This experiment searches 13 crystals of three elements for a minimum direct gap of 2.868 eV, with a tolerance of 0.200 eV. The minimum direct gap of each candidate is obtained separately with RPBE in VASP. Structural relaxation preceded these calculations and was done with PBEsol.

The candidates with their known mean atomic mass are as follows.

| candidate | structure | mean atomic mass (u) |
|---|---|---|
| BaSiN2 | Cmce | 48.36 |
| Na2SO4 | Fddd | 20.29 |
| AlBN2 | Pmn2_1 | 16.45 |
| SiGeO4 | P2_1 | 27.45 |
| TiGe2O6 | C2 | 32.12 |
| BaB2S4 | Cc | 41.03 |
| Pb5Se4S | I4/mmm | 138.39 |
| Cs2SnBr6 | Fm-3m | 95.99 |
| LiAgCl2 | P4/mmm | 46.43 |
| ZrTiO4 | P-4m2 | 33.85 |
| InAlN2 | P3m1 | 42.45 |
| Cd5Te3Se2 | I-4m2 | 110.28 |
| AlBiO3 | R3c | 56.79 |

Earlier work on crystals of three elements shows that a higher mean atomic mass is mostly found together with a smaller minimum direct gap, and this is used to direct the search.

Candidate 1: InAlN2. Result: 0.718 eV. This is too low, so a crystal with a lower mean atomic mass is taken next: AlBN2, with 16.45 u. It gives 4.578 eV. Estimate (straight line through the last two results): mean atomic mass about 27.97 u. Nearest remaining: SiGeO4 (27.45 u). Result: 4.114 eV. Too high. Moving to a higher mean atomic mass, the search takes BaB2S4, whose mean atomic mass is 41.03 u, and obtains 2.833 eV. The crystal sought has thus been found, and the search is complete.